Among 12 films that contain zinc, I looked for one with a surface energy of 1.104 J/m² within 0.040 J/m², calculating the surface energy with MACE-MPA-0+D3(BJ) in MACE for one candidate at a time.

From earlier calculations, I compiled the mean nearest-neighbour distance of all candidates, as listed below.

| candidate | crystal structure | film | mean nearest-neighbour distance (Å) |
|---|---|---|---|
| ZnPbO2(010) | P2_1/m | 5.5 Å | 1.9521 |
| Zn2NCl(010) | Pna2_1 | 3.6 Å | 1.9758 |
| Zn3Cd2Se2S3(11-20) | R3m | 8.0 Å | 2.3705 |
| ZnSiN2(11-20) | P3m1 | 9.2 Å | 1.7693 |
| ZnS(110) | zinc blende | 5.8 Å | 2.2929 |
| ZnHg4Te5(100) | I-4m2 | 7.0 Å | 2.7495 |
| Mg4ZnO5(110) | I4/mmm | 8.5 Å | 2.1033 |
| ZnSn2O5(001) | Cmcm | 10.3 Å | 1.9971 |
| Mg3Zn2O5(110) | I4/mmm | 4.2 Å | 2.1185 |
| ZnO(10-10) | wurtzite | 11.2 Å | 1.9436 |
| ZnSnO3(001) | C2/m | 12.0 Å | 1.9686 |
| ZnCdO2(010) | Pmc2_1 | 12.1 Å | 2.0253 |

Earlier results for films that contain zinc show that those with a larger mean nearest-neighbour distance mostly have a lower surface energy. I used this trend to guide the choice of candidates.

I began with Zn3Cd2Se2S3(11-20) and found a surface energy of 0.512 J/m². Since the result is below the target, the next candidate was Zn2NCl(010), with a smaller mean nearest-neighbour distance of 1.9758 Å. This gave 1.076 J/m². This crystal is therefore the one I was looking for.